At which biaxial strain in the (001) plane does the mean nearest-neighbour distance of VAlFe2 (Heusler) reach 2.4481 Å, within 0.0010 Å? We answer this with calculations using PBEsol in VASP. We can only run the calculations at the following settings: -1, -0.5, 0, +0.5 and +1 %. Values in between are not available.

The calculation at +1 % comes first and gives 2.4536 Å.

The value so far is too high. Since stretching a crystal usually moves its atoms apart, the next run uses +0.5 %, and it gives 2.4477 Å.

This falls within the tolerance, so the search is finished.